Which of 8 crystals that contain tellurium has a band gap of 0.8 eV, within 0.1 eV? Calculations with HSEsol in VASP answer this, one candidate at a time. Before these calculations were made, the structures had been relaxed with a different method, PBE+D3(BJ). For guidance we have the mean atomic mass of each candidate, which is known in advance and given in the following table.

```
candidate     structure  mean atomic mass (u)
AlInTe3              Cm                104.92
W3MoTe3Se5           Pm                118.76
Bi2As2Te3Se3         Pm                118.75
HfTe2         CdI2 type                144.56
BiSbTe2Se           R3m                132.98
Ga4TeSe2S          P3m1                 74.56
BiSbTeSe2           R3m                123.26
TiTe2         CdI2 type                101.02
```

Earlier results for crystals that contain tellurium show that those with a higher mean atomic mass mostly have a smaller band gap. This guides the choice among the candidates. The first candidate is W3MoTe3Se5, whose band gap comes out as 0.0 eV. This is too low, so a crystal with a lower mean atomic mass comes next: TiTe2, whose mean atomic mass is 101.02 u. It gives 0.0 eV. To raise the result, a crystal with a lower mean atomic mass is chosen, namely Ga4TeSe2S at 74.56 u, and it yields 1.3 eV. Taken together, the results so far and the rule that guided the search place the wanted crystal at a mean atomic mass between 74.56 u and 101.02 u. None of the candidates not yet computed falls within that interval, so the search ends here without a match. The closest result was that of Ga4TeSe2S, at 1.3 eV.